The goal here is to find, among 10 crystals that contain zinc, a crystal with an effective hole mass of 0.382 mₑ, within 0.030 mₑ. Each candidate is calculated separately with PBE in VASP. For each candidate we already have the minimum direct gap from previous calculations:

```
candidate           minimum direct gap (eV)
MgZn4SeS4 (R3m)                         1.7
MgZn3Cd2O6 (C2)                         0.6
MgZn2SnO4 (P3m1)                        0.7
Ca2ZnCdO4 (Pm)                          1.6
Ca2ZnN2 (I4/mmm)                        1.0
MgSc4ZnO8 (F-43m)                       3.5
MgZn3O4 (P-43m)                         1.3
Zn2Cd4Se3S3 (P3m1)                      0.6
MgZn2Cd2O5 (R3m)                        0.3
ZnGeN2 (R-3m)                           0.9
```

The choice of candidate is guided by earlier results for crystals that contain zinc, in which a larger minimum direct gap mostly came with a larger effective hole mass.

A first calculation for MgZn2SnO4 gives 1.038 mₑ. The value lies above the target. We therefore choose a crystal with a smaller minimum direct gap, namely MgZn3Cd2O6 (0.6 eV), which gives 0.399 mₑ. Since this is close enough to 0.382 mₑ, we have found the crystal and stop here after two runs.